The question here is which share of Nb replaced by Sb brings the distance to the site's neighbours of NbS2 (R3m) to 2.62 Å within 0.01 Å. It is answered with r2SCAN+D3(BJ) calculations in VASP. The choice is limited to 0, 8.33, 14.29 and 25 %, because runs were possible only at these settings.

At 8.33 %, the first calculation gives 2.60 Å. This lies below the target. To find out which way to go, a second run is made at 0 %, and it gives 2.47 Å. The value moved further from the target, so 14.29 %, on the opposite side, is tried next and gives 2.62 Å. This is within the tolerance, so the search ended after three runs.